For ZnHg2Te3 (Imm2), the biaxial strain in the (010) plane is sought at which the mean nearest-neighbour distance comes to 2.6824 Å (within 0.0010 Å). The runs use LDA in CP2K. The accessible settings are limited to -0.75, 0, +0.75 and +1.5 %.

First run: 0 %, giving 2.6755 Å. The result so far is too low. As stretching a crystal usually moves its atoms apart, the search moves to +1.5 %, which yields 2.6896 Å. Drawing a straight line through the last two results puts the target near +0.73 %. The run at +0.75 %, the nearest setting, gives 2.6822 Å. This lies within the tolerance of the target, so no further run is needed. Total: three runs.